**Target lattice parameter c of NbCoCu (Imma) by varying the pressure**

Using MACE and MACE-MPA-0, we sought the pressure at which the lattice parameter c of NbCoCu (Imma) comes to 6.86 Å, with a tolerance of 0.01 Å. Runs are available only at 0, 3, 6 and 12 GPa.

At 6 GPa, the starting value is 6.80 Å. The value so far is too low. Since pressure usually shortens the lattice parameters, the next setting is 3 GPa, which gives 6.83 Å. A linear estimate from the last two runs puts the target at about 0.0 GPa, so we run the closest setting, 0 GPa, and get 6.86 Å. That matches 6.86 Å within tolerance, so the search stops here, after three runs.